We want to find the strain along [111] under uniaxial stress at which BeS (zinc blende) has a volume per atom of 14.42 Å³, give or take 0.01 Å³. To do so, we run calculations with PBEsol in GPAW 26.7.0. It helps to keep in mind that the calculations cover just 0, +0.8, +1.6 and +2.4 %, and nothing beyond these settings.

At 0 %, the starting point, the result is 14.27 Å³.

It is known that stretching a crystal usually gives it more volume. Because the result obtained so far is too low, the next run uses +1.6 %, and it yields 14.42 Å³.

This result is within the tolerance, which brings the search to an end.